The question is which share of N replaced by C gives TaNb4N5 (Amm2) a density of 9.15 g/cm³, allowing a deviation of 0.03 g/cm³. I answer it with SIESTA 5.4.2, at the PBE level. For this question I am restricted to runs at 0, 40, 60, 80 and 100 %.

Beginning with 0 %, I get 9.43 g/cm³. I began at an extreme setting, and the value came out too high. That leaves the settings on a single side, and of these I take 60 % next. The result is 9.02 g/cm³. On a straight line through the last two runs the target lies at about 41 %, so I go to 40 %, the nearest setting on offer. It gives 9.17 g/cm³. This is within the tolerance, so I stop here.